Here we search 9 crystals of three elements for a longitudinal speed of sound of 6.18 km/s, to within 0.08 km/s. Each candidate is calculated in turn with PBEsol, using GPAW 26.7.0.

Earlier calculations already give the mean nearest-neighbour distance of each candidate:

```
candidate     structure  mean nearest-neighbour distance (Å)
SiSn3C4           P-43m                                2.018
Al3SbAs2           P3m1                                2.493
VRuSi      half-Heusler                                2.454
NaCrS2            P-3m1                                2.510
CuPdSb2           P-3m1                                2.674
YTaO4              Cmmm                                2.023
Al2Si2O7          Fd-3m                                1.812
Al2InP3            P3m1                                2.391
Al6AsP5              Cm                                2.376
```

Among crystals of three elements, a larger mean nearest-neighbour distance has mostly gone with a lower longitudinal speed of sound in earlier results. That is used here to pick candidates.

1. The first candidate is NaCrS2, with a longitudinal speed of sound of 5.97 km/s.
2. Since the value falls short, we turn to VRuSi, with a smaller mean nearest-neighbour distance of 2.454 Å. The result is 6.14 km/s.

This crystal fits the target, and the search ends here.